**Locating the biaxial strain in the (001) plane at which SrCaCo2O5 (Pmmm) attains a given mean nearest-neighbour distance**

The aim here is to find the biaxial strain in the (001) plane for which SrCaCo2O5 (Pmmm) has a mean nearest-neighbour distance of 1.9713 Å, within 0.0010 Å, using PBEsol calculations in Quantum ESPRESSO 7.5. Runs are limited to -2.4, -1.6, -0.8 and 0 %, and no intermediate settings are available.

At 0 %, the starting point, the result is 1.9828 Å. Physically, stretching a crystal usually moves its atoms apart. As the value so far is too high, the next run was made with -0.8 %, which yields 1.9756 Å. The last two results define a straight line that meets the target at about -1.28 %. At -1.6 %, the nearest setting available, the value is 1.9686 Å. The target of 1.9713 Å falls between the results obtained for -1.6 % and -0.8 %, two adjacent settings, and both miss it by more than the tolerance. The search therefore ends with -1.6 % as the closest setting, at 1.9686 Å. A straight line through the two results reaches the target near -1.29 %.